Here we search 9 crystals of space group P3m1 for a density of 8.065 g/cm³. The tolerance is 0.200 g/cm³. We calculate one candidate after the other with LDA in SIESTA 5.4.2. The mean atomic mass is already known for every candidate. Here it is:

```
candidate   mean atomic mass (u)
ScGaInN3                   45.25
TaW3SeS7                   86.32
Pt4Te5SeS2                130.12
Zr2Ta                     121.13
Mg3TeSeS                   51.92
W2Te3Se                   138.24
MgPbSeS                    85.63
MgZn2CuO4                  35.33
Sc2AlInN4                  35.97
```

Among crystals of space group P3m1, a higher mean atomic mass mostly goes with a higher density, according to earlier results. That helps us pick the next candidate.

We begin with MgPbSeS and get 4.755 g/cm³. We are below the target. So we look for a higher mean atomic mass. W2Te3Se, at 138.24 u, gives 10.046 g/cm³. The linear estimate from the last two results is a mean atomic mass of about 118.54 u. Zr2Ta, at 121.13 u, is the nearest one left. Its result is 10.180 g/cm³. The rule of thumb fails for Zr2Ta. Its result is further from the target. Other things matter besides the mean atomic mass. We go on. We are above the target. So we look for a lower mean atomic mass. TaW3SeS7, at 86.32 u, gives 8.149 g/cm³. This is the crystal we were looking for.